Our task is to locate the pressure that brings the lattice parameter a of Ta2Re2Te7Se (P3m1) to 3.6637 Å, within 0.0040 Å, by means of rVV10 calculations in the unnamed plane-wave code. Only the settings 0, 1.5, 3 and 4.5 GPa may be used for runs. Intermediate values are not accessible.

A first calculation at 0 GPa gives a value of 3.6922 Å.

Because pressure usually shortens the lattice parameters, a result that is too high tells us on which side of the current setting to look. The next run uses 1.5 GPa and yields 3.6626 Å.

This value is close enough to 3.6637 Å, and the search is complete after two runs.